We look for the biaxial strain in the (001) plane that gives AuCl3 (P2_1/c) an onset of strong absorption of 3.885 eV, within 0.004 eV, using r2SCAN+D3(BJ) (shifted to the evGW0@r2SCAN gap) calculations in VASP 6.6.1. The available runs cover 0, +0.75, +1.5 and +2.25 % and nothing in between.

We start at +0.75 % and obtain 3.910 eV.

The result lies above the target, and one run cannot tell whether to raise or lower the setting. A second run at +1.5 % probes this and gives 3.927 eV.

The last two results, joined by a straight line, suggest about -0.35 %. At 0 %, the nearest setting on offer, the value is 3.884 eV.

This lies close enough to the target to end the search.